We seek the share of Te replaced by S at which PtTe2 (single layer) has a mean nearest-neighbour distance of 2.5325 Å, to within 0.0100 Å. The answer comes from PBE calculations run in GPAW 26.7.0. Runs can be carried out at 0, 37.5, 50, 75 and 100 %, and at no other setting.

The search begins at 100 %, which yields 2.4029 Å. The opening run, at an outermost setting, returned a value below the target. All remaining candidates lie on one side of it. The search continues with 50 %, which gives 2.4977 Å. Fitting a straight line through the last two runs suggests about 32 %. At 37.5 %, the nearest available setting, the value is 2.5260 Å. This lies within the tolerance of the target, and the search ends.